Selecting from crystals of two elements on the basis of minimum direct gap

Among 12 crystals of two elements, the aim is to find one with a minimum direct gap of 0.69 eV, within 0.10 eV, by calculating the minimum direct gap with MS2 in GPAW for one candidate after another. Before these calculations, the structures were relaxed with another method, r2SCAN.

Each candidate's mean atomic mass is known beforehand and appears in the table below.

| candidate | structure | mean atomic mass (u) |
|---|---|---|
| PbTe | rock salt | 167 |
| ZrO2 | fluorite | 41 |
| Si7Ge | P3m1 | 34 |
| Nb2O5 | C2/m | 38 |
| NaCl | rock salt | 29 |
| GaSb | P4_2/mnm | 96 |
| Bi2O3 | P-42_1c | 93 |
| Si11Ge5 | Pm | 42 |
| Bi2O3 | P-4b2 | 93 |
| Si5Ge7 | R3 | 54 |
| AlP | wurtzite | 29 |
| GaN | rock salt | 42 |

For crystals of two elements, earlier results indicate that the minimum direct gap is mostly smaller where the mean atomic mass is higher. The search uses this as a guide. The first candidate is Bi2O3 (P-4b2), and its minimum direct gap comes out as 0.55 eV. Next, because the value is too low, comes Si11Ge5, whose mean atomic mass of 42 u is lower. Its result is 0.75 eV. Since this is within the tolerance of the target value, this crystal is the one that was looked for, found after two runs.